Question: which of 13 crystals that contain zinc reaches a maximum zone-centre phonon frequency without LO shift of 189 cm⁻¹, within 20 cm⁻¹? I answer it one calculation at a time, with PET-OMat-S in UPET 0.3.1.

The table gives the known mean atomic mass of every candidate.

```
candidate,structure,mean atomic mass (u)
Zn4TeSeS2,P-4m2,66.5
ZnHg2SeS2,P3m1,101.6
Zr4ZnAlC2,P-6m2,60.2
ZnSnAs2,P-4m2,83.5
ZnNiW6,Pm-3,153.4
HgZnTe2,P3m1,130.3
MgZn2SeS2,I-4m2,49.7
CsZn4AsN2,P4/mmm,62.2
KEuZn5Pd5,Cmm2,87.5
ZnSnSe2,R-3m,85.5
ZnO2,Pa-3,32.5
ZnGa4Au,Pmn2_1,90.2
Mg2Zn3CdO6,R3,37.8
```

My choice follows earlier results for crystals that contain zinc, in which the maximum zone-centre phonon frequency without LO shift is mostly lower where the mean atomic mass is higher. First candidate: CsZn4AsN2. Result: 372 cm⁻¹. Too high. Moving to a higher mean atomic mass, the next choice is ZnGa4Au (90.2 u), which yields 186 cm⁻¹. So this is the one, and I stop here.